We looked for the biaxial strain in the (10-10) plane at which V2GaC (P6_3/mmc) has a volume per atom of 11.187 Å³, to within 0.040 Å³, using HSE06 in the unnamed plane-wave code. Only the settings -2.4, -1.2, 0, +1.2 and +2.4 % were available for the runs.

We started at 0 %, which gave 11.587 Å³. Because stretching a crystal usually gives it more volume and the last result was too high, the next setting followed directly: -1.2 %. Its run gave 11.387 Å³.

Following a straight line through the last two points, the target should be reached near -2.4 %. We used -2.4 %, the nearest available setting, and obtained 11.195 Å³. That result met the target of 11.187 Å³, and no further runs were made.